Below, the strain along [001] under uniaxial stress is varied for Na2Se (antifluorite) until its density lies within 0.01 g/cm³ of 2.62 g/cm³. The calculations were done in VASP with rSCAN. Calculations are available only at the following settings: -3, -1.5, 0, +1.5 and +3 %.

We start at 0 %, which gives 2.66 g/cm³. The value so far is too high. Since stretching a crystal usually lowers its density, the next run moves to +3 %, which gives 2.62 g/cm³. The result lies within the tolerance, and no further runs are needed.